To find the strain along [111] under uniaxial stress giving AlCo (CsCl type) a density of 6.522 g/cm³ (tolerance 0.006 g/cm³), a series of EAM calculations was run in LAMMPS. Settings other than -1, 0, +1 and +2 % cannot be run.

The search starts at +2 %, with a result of 6.441 g/cm³.

Given that the present value is too low and that stretching a crystal usually lowers its density, the appropriate next setting is +1 %. It gives 6.480 g/cm³.

A linear estimate from the last two points puts the target near -0.1 %. The run at 0 %, the closest available setting, gives 6.521 g/cm³.

The result is within the tolerance, so no further runs are needed. Total: three runs.